In this part I wanted to find out at which share of Mo replaced by Ta the mean nearest-neighbour distance of MoS2 (single layer) reaches 2.4048 Å, within 0.0040 Å. To answer this I ran calculations with PBEsol in GPAW 26.7.0. The settings available to me were 0, 25, 50, 75 and 100 %, and no others.

I began with a run at 0 %, which gave 2.3914 Å. The starting setting was already at the limit of the range, and the value was too low, so only one direction was left to search. The run with 25 % gave 2.4023 Å. The result is within the tolerance, which ended the search after two runs.